### Screening crystals that contain antimony by maximum zone-centre phonon frequency without LO shift

Which of 16 crystals that contain antimony has a maximum zone-centre phonon frequency without LO shift of 380.5 cm⁻¹, to within 20.0 cm⁻¹? The maximum zone-centre phonon frequency without LO shift is calculated for one candidate at a time, with PBEsol in VASP. For each candidate the mean nearest-neighbour distance is known from earlier work, and the values are shown below.

\begin{tabular}{lr}
\hline
candidate & mean nearest-neighbour distance (Å) \\
\hline
AlIn2SbP2 (P-3m1) & 2.70 \\
In6Sb2AsP3 (Cm) & 2.60 \\
ThSb2 (P4/nmm) & 3.15 \\
Al2Ga2Sb3P (P-4m2) & 2.57 \\
TiRuSb2O6 (C2/m) & 1.99 \\
TaNb3Sb2As2 (Pmm2) & 2.67 \\
InNi2Sb (Heusler) & 2.73 \\
CrSb (NiAs type) & 2.69 \\
AlBSbAs (P3m1) & 2.31 \\
Ga2SbP (P-4m2) & 2.46 \\
GaInSbN (P4/mmm) & 2.58 \\
K2BiSbS4 (C2/m) & 2.87 \\
Al4Sb2AsP (Pmm2) & 2.49 \\
TaMo2SbN2 (P4mm) & 2.25 \\
CaSn2Sb2 (P-3m1) & 3.08 \\
BaCdSbF (P4/nmm) & 2.78 \\
\hline
\end{tabular}

In earlier results for crystals that contain antimony, crystals with a larger mean nearest-neighbour distance have usually had a lower maximum zone-centre phonon frequency without LO shift. The search makes use of this trend.

1. The search begins with AlIn2SbP2, for which the result is 275.0 cm⁻¹.
2. To bring the value up, we pick a crystal with a smaller mean nearest-neighbour distance: Al4Sb2AsP, at 2.49 Å. This gives 385.3 cm⁻¹.

This is the crystal we were looking for, so the search stops here.